Question: which of 9 crystals that contain oxygen has a band gap of 2.7 eV, within 0.2 eV? We calculate the band gap one candidate at a time, using LDA in the unnamed plane-wave code. The mean atomic mass is already known for every candidate. It is listed below.

```
candidate  structure  mean atomic mass (u)
Sr2IrO4     I4_1/acd                  61.6
MgO2            Pa-3                  18.8
B2O3          Cmc2_1                  13.9
CO2         P4_32_12                  14.7
CaSnO3           R-3                  41.4
La3SbO3         C2/m                  83.8
SiO2          C222_1                  20.0
RbCdCO3F       P-6m2                  39.6
SrO         P6_3/mmc                  51.8
```

Among crystals that contain oxygen, a higher mean atomic mass mostly goes with a smaller band gap. This comes from earlier results. It helps us pick the next candidate.

First up is La3SbO3, with a band gap of 0.7 eV. This is too low. So we pick a crystal with a lower mean atomic mass: Sr2IrO4, at 61.6 u. It gives 0.0 eV. The result for Sr2IrO4 moved away from the target, against the rule of thumb. So the mean atomic mass is not all that matters. Since the value is too low, we look for a lower mean atomic mass. CaSnO3 has 41.4 u. It gives 3.2 eV. Above target. The next choice is SrO, with a higher mean atomic mass of 51.8 u. Its result is 2.6 eV. This is the crystal the search was after. It took four runs to find it.